Question: at which strain along [0001] under uniaxial stress does ZrTe (WC type) reach a mean nearest-neighbour distance of 2.9165 Å, to within 0.0010 Å? The answer comes from r2SCAN calculations run in the unnamed plane-wave code. Keep in mind that results exist only at -2.4, -1.2, 0, +1.2 and +2.4 %.

A first calculation at +2.4 % comes out at 2.9429 Å. So far the result is too high. We know that stretching a crystal usually moves its atoms apart, so the search moves to +1.2 %. That run gives 2.9349 Å. A linear estimate from the last two runs points to about −1.6 %. We use −1.2 %, the closest setting available, and get 2.9203 Å. The direction was right, the distance not yet. The next run, at −2.4 %, gives 2.9134 Å. The search ends without a match. The target of 2.9165 Å falls between the results for −2.4 % and −1.2 %, two neighbouring settings, and neither comes close enough. The nearest is −2.4 % at 2.9134 Å, and a linear estimate puts the target at about −1.9 %.